The aim here is a density of 4.931 g/cm³ for Ga4SbAs2P (Pm), to within 0.005 g/cm³, by adjusting the biaxial strain in the (100) plane. Each trial is a calculation with GFN1-xTB in tblite. It helps to keep in mind that the calculations cover just -1.5, -1, -0.5 and 0 %, and nothing beyond these settings.

Starting at -0.5 %, the calculation returns 4.899 g/cm³. The value so far is too low. Since stretching a crystal usually lowers its density, the next setting to try is -1.5 %, on the side this points to. It gives 4.968 g/cm³.

A straight line through the last two runs reaches the target at about -0.96 %. The nearest available setting is -1 %, which gives 4.933 g/cm³. The target of 4.931 g/cm³ has now been reached closely enough, and the search finishes after three runs.